At what biaxial strain in the (0001) plane does the band gap of Al2SbAs (P3m1) reach 0.427 eV, within 0.010 eV? This is determined by calculations with revPBE in PySCF. The crystal structures had been relaxed beforehand with a different method, PBEsol. Runs may be made at -2, -1, 0, +1 and +2 %. No other settings are possible.

A first run is made at 0 %. It gives 0.364 eV. Since the result lies below the target and the direction is not yet known, a second run is made at +2 %, giving 0.220 eV. The last two runs, joined by a straight line, point to about -0.9 %. At -1 %, the nearest setting available, the result is 0.425 eV. The target is reached at -1 %, where the value is 0.425 eV.